Finding the biaxial strain in the (001) plane that gives GaAlSb2 (P-4m2) the wanted maximum zone-centre phonon frequency without LO shift

In this exercise, the biaxial strain in the (001) plane is varied until the maximum zone-centre phonon frequency without LO shift of GaAlSb2 (P-4m2) lies within 0.8 cm⁻¹ of 330.5 cm⁻¹. The maximum zone-centre phonon frequency without LO shift is calculated with PBE in VASP. You may choose from -3, -2, -1 and 0 %, and no other settings are possible.

The first run, at 0 %, gives 315.5 cm⁻¹. Since the starting setting was an extreme one and its result came out too low, the search can only move in one direction. Trying -1 % gives 320.7 cm⁻¹. From a linear estimate based on the last two runs, the target lies near -2.9 %. The closest setting we can use is -3 %, giving 330.8 cm⁻¹. That is close enough to 330.5 cm⁻¹ to lie within the tolerance, so the search stops after three runs.